### Share of In replaced by Al required for a target lattice parameter a of InP (zinc blende)

Calculations with PBE in CP2K 2026.2 determine the share of In replaced by Al at which the lattice parameter a of InP (zinc blende) comes to 5.84 Å, within 0.02 Å. The accessible settings are limited to 0, 25, 50, 75 and 100 %.

Starting at 50 % gives 5.73 Å. Too low. One run gives no direction, so a second is made at 75 %: 5.62 Å. The last two runs, joined by a straight line, reach the target at about 25 %. The run at 25 %, the nearest setting, yields 5.85 Å. The result is within the tolerance, so the search stops here, after three runs.